The task: find among 14 crystals that contain oxygen one whose maximum zone-centre phonon frequency without LO shift is 367 cm⁻¹, within 20 cm⁻¹. I worked through the candidates one at a time with vdW-DF3-opt2 in Quantum ESPRESSO.

Here is the volume per atom of each candidate, as found in earlier calculations.

```
candidate	structure	volume per atom (Å³)
SrRu2O6	P-31m	13.55
SiPb2O4	I4/mmm	12.82
Sr2SiO4	I4/mmm	12.00
Sc3AlO	Pm-3m	16.51
Cd2SiO4	I4/mmm	10.56
Ca2AuBrO2	R-3m	19.61
SiO2	CdI2 type	9.54
Ca2Ti2O5	P4/mmm	12.07
La3MgO	Pm-3m	26.35
Sc3InO	Pm-3m	17.12
Y3MgO	Pm-3m	22.11
CO	P2_13	20.14
Y4O	Pm-3m	23.56
La4O	Pm-3m	27.54
```

To pick the next candidate, I leaned on a pattern seen in earlier results for crystals that contain oxygen: where the volume per atom is larger, the maximum zone-centre phonon frequency without LO shift is mostly lower.

I started with La4O, which gives 270 cm⁻¹. Since the value is too low, I chose La3MgO, with a volume per atom of 26.35 Å³, which is smaller. The result is 336 cm⁻¹. That is too low, so next comes a crystal with a smaller volume per atom: Y4O, with 23.56 Å³. It gives 273 cm⁻¹. The rule of thumb failed for Y4O, whose result moved away from the target. So the volume per atom is only part of the picture, and I continued. Falling short of the target, I turned to a crystal with a smaller volume per atom, Y3MgO at 22.11 Å³. It gives 369 cm⁻¹. That value is what I was looking for, so the search ends with this crystal.